Finding the biaxial strain in the (001) plane that gives Pt4Si3Ge (Cmc2_1) the wanted volume per atom

We want to find the biaxial strain in the (001) plane at which Pt4Si3Ge (Cmc2_1) has a volume per atom of 15.14 Å³, within 0.01 Å³. The runs are done with PET-OMAD-S in UPET 0.3.1. Keep in mind that calculations are available only at -1, -0.5, 0, +0.5 and +1 %, so the answer has to be one of these settings.

The first run, at 0 %, gives 15.19 Å³.

So far the result is too high. Recall that stretching a crystal usually gives it more volume. Following that, we try −0.5 % next and obtain 15.14 Å³.

The target is met within the tolerance, and the search is complete.